## Screening crystals that contain silicon for a prescribed band gap

Calculations with PBEsol+D3(BJ) in SIESTA are used to search 12 crystals that contain silicon for one with a band gap of 2.265 eV, within 0.070 eV. Only one candidate is calculated at a time. The geometries were taken from an earlier relaxation carried out with HSE06.

Below, each candidate is listed together with its known mean atomic mass.

| candidate | structure | mean atomic mass (u) |
|---|---|---|
| SnSiO4 | Pmma | 35 |
| Li2HgSiSe4 | I-42m | 70 |
| SnSiO4 | F-43m | 35 |
| SnSiO4 | P4_122 | 35 |
| ZnSiAs2 | I-42d | 61 |
| GeSiC2 | P3m1 | 31 |
| CdCu2SiTe4 | Ama2 | 97 |
| MgSiO3 | Cmcm | 20 |
| Li2HgSiSe4 | Aem2 | 70 |
| Li2HgSiSe4 | I-4 | 70 |
| Zn4SiSn3P8 | C2 | 56 |
| Si3Sn3N8 | Pm | 39 |

Among crystals that contain silicon, a higher mean atomic mass has mostly been found to go with a smaller band gap. The choice of candidates is guided accordingly.

For ZnSiAs2, taken first, the band gap comes out as 1.194 eV.

A value below the target calls for a crystal with a lower mean atomic mass. The choice falls on Si3Sn3N8 (39 u), which yields 1.752 eV.

Since the result falls short of the target, the next candidate should have a lower mean atomic mass. SnSiO4 (Pmma) is chosen (35 u), and 2.294 eV is obtained.

This crystal is therefore the one sought, and the search is ended.